To determine at which strain along [110] under uniaxial stress the transverse strain of HfSnO4 (P-42_1m) comes to -0.201 % (within 0.050 %), we performed a series of r2SCAN calculations with VASP. Runs can be carried out only at -3, -1.5, +1.5 and +3 %, with no intermediate settings.

At -3 %, the initial run returns 0.504 %. It is known that a crystal that is stretched in one direction usually shrinks across it. As the value reached so far is too high, the search moves to the side this points to, where +1.5 % gives -0.214 %. The result lies close enough to -0.201 % to fall within the tolerance, and no further runs are needed. Interpolation between the runs places the setting for exactly -0.201 % at roughly +1.42 %.